## The density of Ba2ScNbO6 (Pmm2) as a function of biaxial strain in the (010) plane

The aim is to find the biaxial strain in the (010) plane that brings the density of Ba2ScNbO6 (Pmm2) to 5.996 g/cm³, to within 0.010 g/cm³. Calculations use PBEsol in VASP 6.6.1. Only the settings -1.2, 0, +1.2 and +2.4 % are available for runs.

A first run at 0 % returns 6.093 g/cm³. It is known that stretching a crystal usually lowers its density. As the current value is too high, the search moves to +2.4 % and obtains 5.899 g/cm³.

From a straight line through the two latest results, the target should lie near +1.2 %. The closest setting, +1.2 %, gives 5.995 g/cm³. The target of 5.996 g/cm³ is thus met within the tolerance after three runs.